Among 10 crystals that contain vanadium, we look for one with a formation energy of -1.35 eV/atom, to within 0.05 eV/atom. Each candidate is calculated in turn, with PBEsol in VASP 6.6.1.

Here is the volume per atom for each candidate, taken from earlier calculations.

| candidate | volume per atom (Å³) |
|---|---|
| VAlSe2O2 (Cmmm) | 14.3 |
| TiTaV2C4 (C2/m) | 9.6 |
| VAu3O4 (I-42m) | 14.9 |
| NbVN2 (Pmm2) | 9.5 |
| ScHfVW2Mo (Cm) | 17.3 |
| Sr2VGaO6 (Fm-3m) | 11.3 |
| ZrHfTi4V2Si8 (Cmmm) | 14.5 |
| VCo2PtSi2 (P2_1/m) | 12.0 |
| Zr2V3W4Mo (Cmm2) | 15.7 |
| VMnInB2 (C2/m) | 10.7 |

We can use a trend from earlier results. For crystals that contain vanadium, the formation energy is mostly higher where the volume per atom is larger.

The first candidate, Sr2VGaO6, comes out at -2.66 eV/atom. Too low, so we move to a larger volume per atom and try VAu3O4 (14.9 Å³), which gives -0.58 eV/atom. A linear estimate from the last two results points to a volume per atom of roughly 13.6 Å³. The closest remaining candidate is VAlSe2O2, at 14.3 Å³, which gives -1.38 eV/atom. So this is the crystal we wanted, and the search ends here.